## Screening of crystals that contain tin for a target effective hole mass

An effective hole mass of 1.58 mₑ, within 0.06 mₑ, is the target for a search among 13 crystals that contain tin. Each candidate is calculated in turn with PBEsol in VASP 6.6.1. Listed below is the band gap of every candidate, as known from earlier calculations.

```
candidate     structure  band gap (eV)
HfTiSn2O8           P-1           2.03
Si2SnCO8           Immm           2.65
Hf3SnO8            Fmm2           3.64
Ca2TiSnO6          Pmm2           2.79
Cd3SnTeSe3         P3m1           0.49
Hf2TiSnO8          P3m1           3.80
Cs4SnPb3Br12      Im-3m           1.07
K2Sn2O3           I2_13           1.07
ZrHfSnO6           P3m1           2.69
Si3SnO8            Imm2           3.29
Zn2CdSn3O6           Cm           1.15
Cs2SnPbI6          P4/m           0.74
ZrSnPb2O6          I4mm           2.31
```

For crystals that contain tin, earlier results indicate that the effective hole mass is mostly larger where the band gap is larger. Candidates are chosen accordingly.

1. The first candidate is K2Sn2O3, with a calculated effective hole mass of 0.20 mₑ.
2. As the last value lies below the target, Hf3SnO8, with a larger band gap of 3.64 eV, follows. It yields 1.44 mₑ.
3. A larger band gap is sought because the last value is too low. The candidate Hf2TiSnO8 (3.80 eV) is taken and gives 1.57 mₑ.

This is the crystal that was looked for. The search is concluded after three runs.